Selecting a crystal from crystals that contain arsenic by its minimum direct gap

The question in this part is which of 12 crystals that contain arsenic has a minimum direct gap of 0.50 eV, within 0.06 eV, where the minimum direct gap is calculated for one candidate at a time with PBE in FLEUR. All calculations were done on structures that had previously been relaxed with r2SCAN. Each candidate is listed below together with its mean atomic mass, which was known in advance.

```
candidate     structure  mean atomic mass (u)
Al3SbAs2          I-4m2                 58.76
AlInAs2          Pmn2_1                 72.91
AlAs        zinc blende                 50.95
GaAs           wurtzite                 72.32
GaAlAs2          Pmn2_1                 61.64
Al2GaAs3           P3m1                 58.08
LiAsSe2            R-3m                 59.95
GaAlAs2            P3m1                 61.64
AlAs           wurtzite                 50.95
Tl3AsSe3            R3m                132.14
BAsO4               I-4                 24.95
Al2InSb2As           Cm                 81.20
```

For crystals that contain arsenic, earlier results indicate that a higher mean atomic mass usually goes together with a smaller minimum direct gap. This helped in deciding which candidate to try.

1. Starting with Al3SbAs2, the minimum direct gap comes out as 1.18 eV.
2. The result is too high, which points to a higher mean atomic mass. The next candidate is therefore GaAs, with a mean atomic mass of 72.32 u, and it gives 0.47 eV.

This meets the target of 0.50 eV within the tolerance, so the search ends with this crystal after two runs.